Selecting from crystals with the cubic perovskite structure by lattice parameter a

Among 12 crystals with the cubic perovskite structure, the search looks for a lattice parameter a of 4.22 Å, within 0.02 Å. Each candidate is calculated in turn with PW91 in Quantum ESPRESSO.

Already available for all candidates is the mean atomic mass:

| candidate | mean atomic mass (u) |
|---|---|
| CsBiO3 | 77.98 |
| CaSnO3 | 41.36 |
| PbTiO3 | 60.61 |
| CaHfO3 | 53.31 |
| GeSnO3 | 47.87 |
| RbBiO3 | 68.49 |
| BaSnO3 | 60.81 |
| NaMoO3 | 33.39 |
| KTaO3 | 53.61 |
| LiTaO3 | 47.18 |
| CaTiO3 | 27.19 |
| SrTiO3 | 36.70 |

The choice is guided by earlier results for crystals with the cubic perovskite structure: where the mean atomic mass is higher, the lattice parameter a is mostly larger as well.

The first candidate is SrTiO3. Its lattice parameter a comes out at 3.93 Å. Below the target. A higher mean atomic mass is tried with BaSnO3 (60.81 u), which gives 4.18 Å. Joining the last two results by a straight line points to a mean atomic mass of about 64.67 u. Among the rest, RbBiO3, at 68.49 u, is closest. Its result is 4.32 Å. Outcome: no match. The results and the search rule set a window for mean atomic mass from 60.81 u to 68.49 u. No untried candidate lies in the window. The closest result was 4.18 Å, for BaSnO3.